### Matching a wanted minimum direct gap within a set of crystals of space group R-3m

Using mBJ in VASP, we calculate the minimum direct gap of 10 crystals of space group R-3m one by one until a value of 2.27 eV, within 0.20 eV, turns up. These calculations start from structures that had already been relaxed with HSE06. Below, each candidate appears with its mean atomic mass, which is already known.

| candidate | mean atomic mass (u) |
|---|---|
| ScAuO2 | 68.48 |
| CuScO2 | 35.12 |
| Al4C3 | 20.57 |
| MgCN2 | 16.08 |
| AlAgSe2 | 73.20 |
| ScAgO2 | 46.21 |
| LaCuO2 | 58.61 |
| AlCuO2 | 30.63 |
| LiScO2 | 20.97 |
| Ga4C3 | 44.99 |

We choose candidates with one rule in mind: in earlier results for crystals of space group R-3m, those with a higher mean atomic mass mostly had a smaller minimum direct gap. The first candidate is ScAuO2, with a minimum direct gap of 2.62 eV. The last value is too high. A higher mean atomic mass points to AlAgSe2, at 73.20 u, which gives 2.27 eV. This crystal meets the target, and the search ends after two runs.